## Search among crystals that contain lanthanum for a prescribed band gap

The band gap of 10 crystals that contain lanthanum is computed candidate by candidate at the LAK level in VASP until a value of 3.9 eV within 0.2 eV is obtained. Structural relaxation was performed separately, using r2SCAN, before the properties were computed. The table below lists the previously known mean atomic mass of each candidate.

| candidate | structure | mean atomic mass (u) |
|---|---|---|
| La2Zn6GeSn2 | Amm2 | 89.10 |
| CsLaSe2 | R-3m | 107.44 |
| LaYO3 | P-3m1 | 55.16 |
| LaAlGe | P4/nmm | 79.51 |
| LaAlO3 | cubic perovskite | 42.78 |
| La4Rh3 | I-43d | 123.48 |
| La2NiSnO6 | P4/mmm | 55.12 |
| LaGa5Co | P4/mmm | 78.07 |
| La2YAl3O9 | P4/mmm | 39.44 |
| NaLaHfSnO6 | F-43m | 55.51 |

The choice of candidates is guided by earlier results for crystals that contain lanthanum, in which those with a higher mean atomic mass mostly show a smaller band gap.

The first candidate, La2Zn6GeSn2, yields a band gap of 0.0 eV.

As the result is too low, La2YAl3O9 is calculated next, its mean atomic mass of 39.44 u being lower. It yields 3.9 eV.

The target of 3.9 eV is thus met by this crystal, and no further candidates were examined.